Among 12 films with (010) faces, we want the one that reaches an electron affinity of 3.795 eV, within 0.080 eV. We compute the electron affinity with PBE in CP2K, one crystal after another. The geometry comes from another method: we relax each crystal structure with PBEsol before computing anything else. Earlier calculations already give the band gap of each candidate, so we list them here.

```
candidate,crystal structure,film,band gap (eV)
Sc2GeTe2Se2(010),Imm2,5.7 Å,0.77
Cd4Te2SeS(010),Cm,6.6 Å,1.56
Au2O3(010),Fdd2,9.6 Å,0.21
GeSnN2(010),Ima2,3.8 Å,0.88
GaAl3N4(010),Cm,4.7 Å,1.89
GaCuTeSe(010),Cc,12.3 Å,0.88
Li2TaNbO6(010),Amm2,9.8 Å,3.09
HfTiO4(010),P2_12_12,7.6 Å,2.63
Ge2SiN4(010),P2_1/m,4.6 Å,0.50
Mg2CdO3(010),Immm,6.7 Å,1.90
Al3Ga2P4N(010),Cm,5.6 Å,0.65
Ga5SbAs4(010),Imm2,10.2 Å,0.34
```

We lean on a trend from earlier results. In films with (010) faces, the ones with a larger band gap mostly show a smaller electron affinity, and that tells us where to look.

We try GeSnN2(010) first and find 4.016 eV. Since we're above the target, we try Cd4Te2SeS(010), with its larger band gap of 1.56 eV. It gives 3.872 eV. Here we find it: this is the crystal we are after.